To locate the biaxial strain in the (001) plane at which Ba2TiSnO6 (P4/mmm) attains a volume per atom of 13.71 Å³ within 0.03 Å³, we performed SevenNet-l3i5 calculations in SevenNet at several settings. The setup permits computations at -3, -2, -1 and 0 %, and no further settings are included in the series.

At -2 %, the starting point of the search, the result is 13.55 Å³.

As the current result is too low and stretching a crystal usually gives it more volume, the search continues on the side this indicates, with -1 %. That run gives 13.72 Å³. With this value inside the tolerance, the search is complete after two runs.